Search over strain along [0001] under uniaxial stress for a prescribed transverse strain of BeO (wurtzite)

Using SIESTA 5.4.2 with PBEsol+D3(BJ), we determined which strain along [0001] under uniaxial stress brings the transverse strain of BeO (wurtzite) to -0.325 %, allowing a deviation of 0.030 %. Runs are available at -1.6, -0.8, +0.8 and +1.6 % and at no other settings.

We began at -1.6 %, which yields 0.349 %. Because a crystal that is stretched in one direction usually shrinks across it, a result that is too high points towards -0.8 %. The calculation at that setting gives 0.166 %. From the last two runs, a linear estimate puts the target at approximately +1.35 %. At +1.6 %, the closest available setting, the value is -0.320 %. This meets the target within the tolerance, and the search is therefore complete.